### Adjusting biaxial strain in the (001) plane to reach a target strain normal to the plane in Co (fcc)

Calculations at the PBEsol level in VASP are used here to find at which biaxial strain in the (001) plane the strain normal to the plane of Co (fcc) equals 3.0 %, within 0.3 %. For now, the runs are limited to the settings -2.4, -1.2, +1.2 and +2.4 %.

Starting at +2.4 %, the calculation gives -3.0 %. Our value at this stage is too low, and a crystal that is stretched in a plane usually gets thinner across it. The next setting is therefore -1.2 %, with a result of 1.4 %. The linear estimate through the last two points is about -2.5 %. At -2.4 %, the nearest setting available, the result is 2.8 %. This lies within the tolerance, so the search ends here.